The task is to find, among 9 crystals of space group P-43m, a crystal with a band gap of 0.48 eV, to within 0.03 eV, calculating one candidate at a time with LDA in CP2K 2026.2.

From earlier calculations we already know the formation energy of each candidate, which is listed here:

```
candidate  formation energy (eV/atom)
B4P3N                         -0.4226
Ga4P3N                        -0.3658
ZnCd3Te4                      -0.3781
In3BN4                        -0.2556
Si3Ge5                         0.0156
AlCuF4                        -2.6036
Si4Ge3C                        0.2164
K3Na5S4                       -1.1254
Al4P3N                        -0.7394
```

Among earlier results for crystals of space group P-43m, those with a higher formation energy mostly have a smaller band gap, so that is what guides the choice here.

1. Our first pick is K3Na5S4. It comes out at 2.37 eV.
2. The result is too high, so a crystal with a higher formation energy comes next: Si4Ge3C, with a formation energy of 0.2164 eV/atom. It gives 0.00 eV.
3. The linear estimate from the last two results is a formation energy of about -0.0554 eV/atom. Of those left, Si3Ge5 is nearest, with 0.0156 eV/atom, and it comes out at 0.47 eV.

That matches the target of 0.48 eV, so this is the crystal the search was after.